The candidates are 13 crystals that contain selenium. The goal is a formation energy of −0.304 eV/atom, within 0.030 eV/atom. Each candidate is calculated separately with PBE in the unnamed code. Each candidate's mean atomic mass is available before the search starts. The values are as follows.

| candidate | structure | mean atomic mass (u) |
|---|---|---|
| SnPb2Se3 | P-3m1 | 128 |
| InTl3CdAs4Se | R3m | 122 |
| Pb4Te2SeS | Fmmm | 149 |
| Hg2PbSe2S | P-3m1 | 133 |
| Cd5Se4S | Imm2 | 91 |
| Y4Sb2Se3 | P-43m | 93 |
| ZnHg3Se3S | R3m | 117 |
| Mg6ZnSe7 | R-3m | 55 |
| ZnCd3SeS3 | Pmm2 | 72 |
| AlCuSe2 | I-42d | 62 |
| Cd4Te2SeS | P2/m | 102 |
| Sc2Ge3Te3Se3 | C2/m | 84 |
| Mg4Te3Se | P3m1 | 70 |

Earlier results cover crystals that contain selenium. They show that a higher mean atomic mass mostly comes with a higher formation energy. The workflow uses this to pick candidates.

The search starts with Mg4Te3Se. The result is −0.960 eV/atom. The value is too low. Hg2PbSe2S is calculated next, because its mean atomic mass of 133 u is higher. The result is −0.183 eV/atom. A straight line through the last two results puts the target at a mean atomic mass of about 123 u. Among the remaining candidates, InTl3CdAs4Se comes nearest, at 122 u. It gives −0.083 eV/atom. The rule of thumb fails for InTl3CdAs4Se, whose result moved away from the target. This shows that the mean atomic mass does not explain everything. The search proceeds. Since the value is too high, the next crystal needs a lower mean atomic mass. Cd4Te2SeS has a mean atomic mass of 102 u. Its calculated value is −0.360 eV/atom. A linear estimate from the last two results points to a mean atomic mass of about 106 u. The closest remaining candidate is ZnHg3Se3S, with 117 u. Its result is −0.318 eV/atom. This crystal meets the tolerance. The search among candidates is complete.